At which pressure does TiSnPb2O6 (Pmm2) have a lattice parameter c of 4.1378 Å? We accept a deviation of 0.0090 Å. The calculations use MACE-MPA-0 in MACE 0.3.16. You can run the calculation at 0, 2, 4, 6 and 8 GPa, but at no other setting.

We start at 0 GPa. The result is 4.2382 Å. The value so far is too high. Since pressure usually shortens the lattice parameters, we move to 2 GPa. It gives 4.1786 Å. From the last two runs, a straight line points to about 3.4 GPa. We use 4 GPa, the nearest available setting. The result is 4.1339 Å. The result is within the tolerance. The search is done.